Target: a density of 2.354 g/cm³ (tolerance 0.008 g/cm³) for ZnSO4 (F-43m), adjusted through the pressure. Method: vdW-DF-cx, Quantum ESPRESSO 7.5. The computed settings are restricted to 0, 1.5, 3, 4.5 and 6 GPa.

The initial calculation at 3 GPa yields 2.321 g/cm³. It is known that pressure raises the density. As the value so far is too low, the next run used 4.5 GPa and yielded 2.358 g/cm³. The deviation from the target of 2.354 g/cm³ is within the tolerance, and the search ends after two runs. Exactly 2.354 g/cm³ is expected at about 4.34 GPa, as interpolated between the runs.